We searched 11 crystals of space group P2_1/c for one with a band gap of 3.67 eV (within 0.20 eV). Candidates were calculated one after another with r2SCAN in the unnamed plane-wave code.

Earlier calculations had given the volume per atom for every candidate, as shown in the following table.

| candidate | volume per atom (Å³) |
|---|---|
| SnO2 | 13.88 |
| K6Si2O7 | 16.95 |
| CoAs2 | 15.33 |
| PdPtSe4 | 19.97 |
| RhAs2 | 17.47 |
| LiNbO3 | 12.00 |
| TaNO | 10.66 |
| HfGeO4 | 10.86 |
| IrAs2 | 17.64 |
| TaInSe2S2 | 21.73 |
| ScAl2GaO6 | 9.80 |

The choice followed earlier results for crystals of space group P2_1/c, in which a larger volume per atom was mostly accompanied by a smaller band gap.

A first calculation for TaNO gave 2.35 eV. Since the result was too low, we chose ScAl2GaO6, with a smaller volume per atom (9.80 Å³). Its result was 3.55 eV. So this was the crystal in question, found after two runs.